We sought the pressure at which the density of TiAlW (P-6m2) reaches 9.21 g/cm³, within 0.02 g/cm³, using r2SCAN calculations in the unnamed plane-wave code. Runs can be carried out only at 0, 2.5, 5 and 7.5 GPa, with no intermediate settings.

The first run, at 0 GPa, gives 9.07 g/cm³. With the current value too low, the choice of the next setting follows from the fact that pressure raises the density. Accordingly, 5 GPa is calculated next and yields 9.32 g/cm³. A straight line through the last two runs reaches the target at about 2.8 GPa. The nearest available setting is 2.5 GPa, which gives 9.20 g/cm³. Since this is within the tolerance, the search is complete after three runs.